For PtSn4 (Ccce), we need the biaxial strain in the (001) plane at which its density comes to 9.67 g/cm³ within 0.02 g/cm³. We find it with AM05 runs in Quantum ESPRESSO. We can run at -1.5, -0.75, 0, +0.75 and +1.5 % only.

The first run, at 0 %, gives 9.54 g/cm³. The value so far is too low. Since stretching a crystal usually lowers its density, the next run uses -0.75 %, which gives 9.63 g/cm³. Going further in the same direction, -1.5 % returns 9.74 g/cm³. Since 9.67 g/cm³ falls between the results for the neighbouring settings -1.5 % and -0.75 %, and neither is within the tolerance, the search stops here. The nearer result is that of -0.75 %, 9.63 g/cm³. A straight line between the two reaches the target at roughly -1.02 %.